We run GPAW 26.7.0 with PBEsol at several values of the pressure until the maximum atomic spin moment of Mn3PtN (R-3m) lies within 0.1 μB of 2.0 μB. The setup permits runs at 0, 4, 8 and 16 GPa. No intermediate or further settings enter the calculation.

We begin with a run at 16 GPa. It gives 0.9 μB. The value from the first run is too low. That run used an extreme setting, so the search moves to the one side left open and tries 8 GPa. The result is 1.3 μB. The last step goes the right way but not far enough, so we continue to 0 GPa. It gives 2.0 μB. With this result inside the tolerance around the target of 2.0 μB, the search concludes after three runs.